Setting the uniaxial strain along z to reach a chosen volume per atom in Ba (bcc)

For Ba (bcc), we search for the uniaxial strain along z that brings the volume per atom to 58.5 Å³. A result within 0.1 Å³ counts as a match. The method is PBEsol, and the program is the unnamed code. Only the following settings are possible for the runs: -3, -2.5, -2, -1.5, -1, -0.5, 0, +0.5, +1, +1.5, +2, +2.5 and +3 %.

The first run is at 0 %. It gives 58.2 Å³. It is known that stretching a crystal usually gives it more volume. The current value is too low, so the next setting was +1 %. This run gave 58.8 Å³. Fitting a straight line to the last two runs, we expect the target at about +0.50 %. We run at +0.5 %, as close as we can get. The result is 58.5 Å³. This is within the tolerance of the target, so the search ends.